Using UPET 0.3.1 with PET-OMat-S, we change the strain along [100] under uniaxial stress for TaNbAl2N4O2 (P1) until its volume per atom lies within 0.010 Å³ of 16.500 Å³. Only -2.4, -1.6, -0.8 and 0 % are available as settings for the runs.

The first run, at 0 %, gives 16.541 Å³.
So far the result is too high, and stretching a crystal usually gives it more volume. The search therefore moves to -0.8 % and obtains 16.470 Å³.
Between the neighbouring settings -0.8 % and 0 % the result passes 16.500 Å³, yet both miss the tolerance. The nearer is -0.8 % at 16.470 Å³, and interpolating between them gives roughly -0.46 %.